Selection of crystals that contain tin by band gap

Which of 11 crystals that contain tin has a band gap of 0.89 eV, within 0.10 eV? The band gap is calculated for one candidate at a time with G0W0@PBE in VASP. PBEsol was used for the preceding structure relaxation. The table below gives the known mean atomic mass of every candidate.

| candidate | mean atomic mass (u) |
|---|---|
| Si2SnO6 (C2) | 30.1 |
| BaSnS2 (R-3m) | 80.0 |
| Rb2Sn2O3 (R-3m) | 65.2 |
| NbCoSn (half-Heusler) | 90.2 |
| Tl2SnAs2S6 (P-3) | 79.1 |
| ZnCdSn2O6 (R3) | 51.1 |
| MgSnN2 (R-3m) | 42.8 |
| SnPbO3 (Amm2) | 74.8 |
| Si2GeSnO8 (Immm) | 31.3 |
| MgSnN2 (I-42d) | 42.8 |
| ZrHfSn2O6 (R3m) | 60.3 |

Among crystals that contain tin, those with a higher mean atomic mass mostly have a smaller band gap. The search uses this as a guide.

Starting with Si2SnO6 gives 6.08 eV.

Above the target. The search turns to NbCoSn, whose mean atomic mass is 90.2 u, a higher value. Its result is 0.91 eV.

That is close enough to 0.89 eV. This crystal is the one looked for.